**Searching among crystals that contain iodine for a target density**

Among 11 crystals that contain iodine, a crystal is sought with a density of 5.962 g/cm³, within a tolerance of 0.080 g/cm³. The density of each candidate is calculated in turn with rev-vdW-DF2, using VASP.

The table below gives the mean atomic mass of every candidate, which is known in advance.

| candidate | structure | mean atomic mass (u) |
|---|---|---|
| AlI | C2/m | 76.94 |
| SnI2 | Pnma | 124.17 |
| BaGeI2F2 | R-3m | 83.63 |
| Na2ReI6 | R-3 | 110.40 |
| V2TeI2O | P4mm | 83.21 |
| PbIBr | P3m1 | 138.00 |
| CoI2 | R-3m | 104.24 |
| CdSiAsI | P3m1 | 85.58 |
| PtI2 | P2_1/c | 149.63 |
| HgSbI2N | Amm2 | 118.03 |
| CoI2O8 | R-3 | 40.07 |

Among crystals that contain iodine, a higher mean atomic mass has in earlier results mostly gone together with a higher density. The search draws on this tendency.

CoI2O8 is calculated first and gives 4.616 g/cm³. To raise the result, the search moves to a higher mean atomic mass, selecting AlI (76.94 u). The value obtained is 4.074 g/cm³. The result for AlI has moved away from the target, contrary to the rule of thumb, which indicates that the mean atomic mass is not the only factor involved. The search nonetheless continues. Being too low, this value points to a crystal with a higher mean atomic mass. PbIBr, with 138.00 u, is calculated next and gives 5.919 g/cm³. With this value, the crystal meets the target of 5.962 g/cm³ and the search is complete after three runs.